This search targets a mean nearest-neighbour distance of 2.730 Å (within 0.030 Å) among 15 crystals of space group Cmmm. I calculate candidates one by one with PBEsol in VASP 6.6.1. Each candidate's mean atomic mass is known in advance, as listed in the following table.

```
candidate   mean atomic mass (u)
Mn2Zn2N                       51
AgW3                         165
HfSn2Pb3S9                    88
Li2MnF6                       20
TaWGe4                       109
TiNbAl2                       49
SnPb3Se4                     132
TiNbGe2                       72
Al4Sb3P                       63
Al4CoRhRu2                    59
GeTeS4                        55
MnNi7                         58
Fe7Ni                         56
HfTi2Pb3S9                    79
CaPt3O6                       72
```

In earlier results for crystals of space group Cmmm, candidates with a higher mean atomic mass mostly showed a larger mean nearest-neighbour distance. I choose the next candidate accordingly. I start with SnPb3Se4, whose mean nearest-neighbour distance comes out as 3.015 Å. With the result above the target, I move to TaWGe4, whose mean atomic mass of 109 u is lower. The calculation gives 2.712 Å. This crystal is the one sought, as its value is close enough to 2.730 Å to meet the tolerance.